# On the dependence of the density of WMoN2 (P3m1) on strain along [0001] under uniaxial stress

The question taken up next concerns WMoN2 (P3m1): which strain along [0001] under uniaxial stress gives it a density of 10.67 g/cm³, to within 0.01 g/cm³? It is settled by calculations with MACE-MPA-0 in MACE 0.3.16. Calculations are available at 0, +0.75, +1.5 and +2.25 % and at no other settings.

The first run, at 0 %, gives 10.79 g/cm³. It is known that stretching a crystal usually lowers its density. Given a value that is too high, the search turns to +1.5 %, where the result is 10.71 g/cm³.

Fitting a straight line to the last two runs gives an estimate of about +2.25 % for the target. With +2.25 % as the nearest available setting, the result is 10.67 g/cm³. This lies within the tolerance of the target, and the search ends after three runs.